Runs with PBE in Quantum ESPRESSO were used to locate the strain along [0001] under uniaxial stress at which the transverse strain of Ti2Al3PtRu4 (R3m) equals 0.8 % to within 0.1 %. Runs are restricted to the following settings: -3, -1.5, +1.5 and +3 %.

The first run, at −1.5 %, gives 0.4 %. So far the value is too low. The next setting follows from the fact that a crystal that is stretched in one direction usually shrinks across it, which points to −3 %. Its result is 0.9 %. With this result inside the tolerance, the search is complete after two runs.